We search 11 crystals of space group P-43m for a Debye temperature of 348.4 K within 5.0 K, running Stillinger-Weber in LAMMPS 22 Jul 2025 for one candidate after another.

Earlier calculations give the following values of mean nearest-neighbour distance for the candidates.

| candidate | mean nearest-neighbour distance (Å) |
|---|---|
| Cd4Se3S | 2.574 |
| Hg4Te3S | 2.652 |
| Hg4Te3Se | 2.709 |
| Zn3CdS4 | 2.376 |
| Hg4Se3S | 2.581 |
| Cd4TeS3 | 2.578 |
| Zn4Te3Se | 2.543 |
| Zn3HgSe4 | 2.482 |
| ZnCd3Te4 | 2.720 |
| CdHg3S4 | 2.531 |
| Hg4TeS3 | 2.579 |

Earlier results for crystals of space group P-43m show that those with a larger mean nearest-neighbour distance mostly have a lower Debye temperature. This guides the choice of the next candidate.

We start with Cd4TeS3. Its Debye temperature comes out as 280.8 K. Below the target, so the search turns to a smaller mean nearest-neighbour distance. CdHg3S4, at 2.531 Å, yields 228.6 K. This runs against the rule of thumb. The result for CdHg3S4 lies further from the target, so the mean nearest-neighbour distance does not tell the whole story. Since the value is too low, we choose Zn3CdS4, whose mean nearest-neighbour distance is smaller at 2.376 Å. The result is 347.4 K. This is within tolerance: Zn3CdS4 gives 347.4 K for a target of 348.4 K, after three runs.